This search goes through 12 crystals that contain germanium to find one with a density of 4.0 g/cm³, within 0.2 g/cm³. The density is calculated with PET-OMat-S in UPET 0.3.1, one candidate at a time.

To guide the choice, the table below gives the known mean atomic mass for every candidate.

| candidate | structure | mean atomic mass (u) |
|---|---|---|
| SiGe4 | C2/m | 64 |
| NiPdGe | Pmn2_1 | 79 |
| Li2Al2SiGe3O12 | P1 | 25 |
| GeSnSe2 | R-3m | 87 |
| Cu2GeO4 | I4_1/amd | 38 |
| PdRuSiGe | P2_1 | 77 |
| Mn2FeGe | Ama2 | 60 |
| PtGe2Te3 | Immm | 121 |
| W2MoSi4Ge2 | Fmm2 | 80 |
| ZrGe2O6 | C222 | 37 |
| NbGe3 | I4/mmm | 78 |
| TiGe3 | Pm-3n | 66 |

Here a trend helps: among crystals that contain germanium, a higher mean atomic mass mostly goes with a higher density, according to earlier results. This guides which candidate to try next.

The first candidate is Mn2FeGe, and its density comes out as 8.2 g/cm³. The value lies above the target. A crystal with a lower mean atomic mass is therefore next: Li2Al2SiGe3O12, whose mean atomic mass is 25 u. It gives 3.9 g/cm³. This crystal matches the target, which ends the search after two runs.